## Matching a target estimated Vickers hardness within crystals of space group P3m1

We search among 13 crystals of space group P3m1 for a crystal with an estimated Vickers hardness of 12.71 GPa, within 0.30 GPa. We calculate the estimated Vickers hardness for one candidate at a time with PET-OMAD-S in UPET. Earlier calculations provide the mean nearest-neighbour distance of each candidate, listed in the following table.

| candidate | mean nearest-neighbour distance (Å) |
|---|---|
| Ga2PN | 2.064 |
| Al5GaPN5 | 1.940 |
| Al2InSb2As | 2.624 |
| Al2InN3 | 1.925 |
| AlGaIn2As4 | 2.505 |
| Al2InP2N | 2.167 |
| Al2BSb2As | 2.364 |
| Al2GaPN2 | 1.990 |
| GaInAs2 | 2.505 |
| AlGa2N3 | 1.919 |
| AlGa2P3 | 2.357 |
| AlGa2As3 | 2.453 |
| Al2InAsP2 | 2.428 |

The choice of candidates follows a trend seen in earlier results for crystals of space group P3m1. In these, a larger mean nearest-neighbour distance usually comes with a lower estimated Vickers hardness.

1. The search begins with AlGa2P3, which yields 6.65 GPa.
2. To bring the value up, we move to Al2InN3, which has a smaller mean nearest-neighbour distance (1.925 Å). Its result is 12.54 GPa.

The search ends with Al2InN3, whose value of 12.54 GPa matches 12.71 GPa within the tolerance.